**Tuning the change in volume per atom of ScAlN2 (P3m1) by pressure**

For ScAlN2 (P3m1), the pressure is sought at which the change in volume per atom equals -13.031 % within a tolerance of 0.500 %. The change in volume per atom is calculated with PBEsol using VASP 6.6.1. Calculations are available only at 5, 10, 15 and 20 GPa.

The search begins at 15 GPa, where the result is -11.580 %.

The value lies above the target, but with only one point the direction in which to proceed is undetermined. A run at 5 GPa gives -3.019 %.

The last step moved the value away from the target. The next run is therefore made on the other side, at 20 GPa, and gives -13.307 %.

This satisfies the tolerance. The search therefore ends, having required three runs in total.